For SnO2 (rutile), the question is which biaxial strain in the (100) plane gives a mean nearest-neighbour distance of 2.053 Å within 0.001 Å. It is answered with PET-OMat-S+D3(BJ) calculations, run in UPET 0.3.1. Calculations can be run only at the settings -3.6, -2.4, -1.2 and 0 %, so the answer has to be taken from among these values.

The search starts at 0 %, with a result of 2.080 Å.

It is known that stretching a crystal usually moves its atoms apart. As the value obtained so far is too high, the search moves to -2.4 %, and the result there is 2.061 Å.

Drawing a straight line through the two latest points puts the target at roughly -3.4 %. At -3.6 %, the nearest available setting, the result is 2.052 Å.

This meets the target of 2.053 Å within the tolerance, and no further runs are needed.

The runs described so far are gathered below, listed in the order in which they were performed.

\begin{tabular}{lr}
\hline
strain (\%) & mean nearest-neighbour distance (Å) \\
\hline
0 & 2.080 \\
-2.4 & 2.061 \\
-3.6 & 2.052 \\
\hline
\end{tabular}